**The density of states near the Fermi level of crystals of space group P4/mmm: locating a crystal with a wanted value**

The question is which of 10 crystals of space group P4/mmm has a density of states near the Fermi level of 1.06 states/eV per atom, within 0.03 states/eV per atom. It is answered by calculating the density of states near the Fermi level of the candidates one by one, with PBE in GPAW. For the relaxation of the crystal structures, which was done before these calculations, PBEsol had been used. The mean atomic mass of each candidate is already known and is listed in the following table.

| candidate | mean atomic mass (u) |
|---|---|
| NbFeSn2O6 | 48.22 |
| Ba2MnFeO6 | 48.14 |
| CoPt | 127.01 |
| Al3NiCu2 | 44.46 |
| AlIrMo2 | 102.78 |
| Mn6ZnInC2 | 53.39 |
| CuIr | 127.88 |
| AlCuPt6 | 157.63 |
| Nb2CN | 52.96 |
| MnCoNi6 | 58.25 |

For crystals of space group P4/mmm, the mean atomic mass and the density of states near the Fermi level have mostly risen together in earlier results: a higher mean atomic mass went with a higher density of states near the Fermi level. The next candidate is chosen on this basis. To begin with, the density of states near the Fermi level of Nb2CN is calculated. It is 0.43 states/eV per atom. A higher mean atomic mass should bring the value up, so CoPt is chosen, with 127.01 u. Its result is 1.05 states/eV per atom. Since the result is close enough to the target, 1.06 states/eV per atom, this crystal is taken as the answer.